Finding a target density among crystals that contain tellurium

Which of 9 crystals that contain tellurium has a density of 5.9 g/cm³, within 0.1 g/cm³? We calculate the density one candidate at a time with PET-OMat-S+D3(BJ) in UPET. The candidates and their known mean atomic masses:

\begin{tabular}{lrr}
\hline
candidate & structure & mean atomic mass (u) \\
\hline
Bi2As2Te3Se3 & Cm & 119 \\
Sb2TeS2 & R3m & 87 \\
LiInTe2 & I-42d & 94 \\
ZnPbTe2 & P-6m2 & 132 \\
MgCd4TeS4 & I-4m2 & 73 \\
Bi3Sb3Te3Se4S2 & P1 & 117 \\
Zn2Hg2TeSe2S & P3m1 & 106 \\
RbYTeO & Pmm2 & 79 \\
CdCu2SiTe4 & Aem2 & 97 \\
\hline
\end{tabular}

Among crystals that contain tellurium, a higher mean atomic mass mostly goes with a higher density, according to earlier results. This guides our choice of candidates.

ZnPbTe2 comes first. Its density is 6.1 g/cm³.

The value lies above the target, so the next candidate has a lower mean atomic mass: Bi2As2Te3Se3 at 119 u, giving 7.0 g/cm³.

With Bi2As2Te3Se3, the value moves the wrong way, which shows that the mean atomic mass is not the only factor. We keep searching. We need a lower mean atomic mass and take CdCu2SiTe4, with 97 u. It returns 5.9 g/cm³.

CdCu2SiTe4 yields 5.9 g/cm³ and meets the target. The search takes three runs.